Search for the number of layers that brings the band gap of MoSe2 (R3m) to 1.6 eV, within 0.1 eV, using LDA calculations in Quantum ESPRESSO. All crystal structures had first been relaxed with PBE+D3(BJ). Calculations are limited to the settings 1, 2, 3 and 4 layers.

Began at 4 layers and got 0.8 eV. A value below the target at the end of the range leaves only one direction open. The run with 3 layers comes next and gives 0.9 eV. Not there yet, though the trend is right. The run at 2 layers gives 1.1 eV. The change was in the right direction but too small. Continued to 1 layer, which gives 1.6 eV. Inside the tolerance, so search finished. Total: four runs.

The table below gives every run, in the order carried out.

| layers | band gap (eV) |
|---|---|
| 4 | 0.8 |
| 3 | 0.9 |
| 2 | 1.1 |
| 1 | 1.6 |